### A target density among crystals that contain fluorine

To find a density of 6.7 g/cm³ within 0.1 g/cm³ among 11 crystals that contain fluorine, the candidates are calculated one by one with vdW-DF-C09 in SIESTA. The mean atomic mass of each candidate is already known and is listed below.

```
candidate         structure  mean atomic mass (u)
SrF2               fluorite                  41.9
CsMgF3     cubic perovskite                  42.8
TiNF           half-Heusler                  27.0
CdF2               fluorite                  50.1
Sr2ClF3               Pn-3m                  44.6
KNaZn2F6              Fm-3m                  30.7
InF3                   R-3c                  43.0
HfNF           half-Heusler                  70.5
SrIF                 P4/nmm                  77.8
ZrNF           half-Heusler                  41.4
NaBrF6                  R-3                  27.1
```

The choice of candidates is guided by earlier results for crystals that contain fluorine, in which a higher mean atomic mass mostly coincides with a higher density.

For SrF2, the first candidate, the calculation gives 4.3 g/cm³. Because the result is too low, HfNF is calculated next. Its mean atomic mass of 70.5 u is higher, and it yields 10.4 g/cm³. A straight line through the previous two results reaches the target at a mean atomic mass of about 53.2 u. Calculating CdF2, the closest remaining candidate at 50.1 u, gives 6.3 g/cm³. After three runs, the search is closed without a result. The rule used to guide it, combined with the values found, requires a mean atomic mass between 50.1 u and 70.5 u, and none of the candidates not yet tried lies in that range. Of the crystals computed, CdF2 came closest, with 6.3 g/cm³.